This search looks for the share of Hf replaced by Nb at which the volume per atom of ZrHfCN (P3m1) comes to 12.12 Å³, within 0.03 Å³. Each run uses SevenNet-l3i5 in SevenNet 0.13.0. Only the values 0, 33.3, 66.7 and 100 % can be sampled in the calculations.

A first run at 33.3 % yields 12.35 Å³. Too high so far. To find the direction, a second run is made at 100 %, giving 11.95 Å³. The last two runs, joined by a straight line, point to about 72 %. At 66.7 %, the nearest available setting, the result is 12.14 Å³. This result lies close enough to the target of 12.12 Å³. The search stops after three runs.

The table below lists all runs in the order in which they were made.

| share replaced (%) | volume per atom (Å³) |
|---|---|
| 33.3 | 12.35 |
| 100 | 11.95 |
| 66.7 | 12.14 |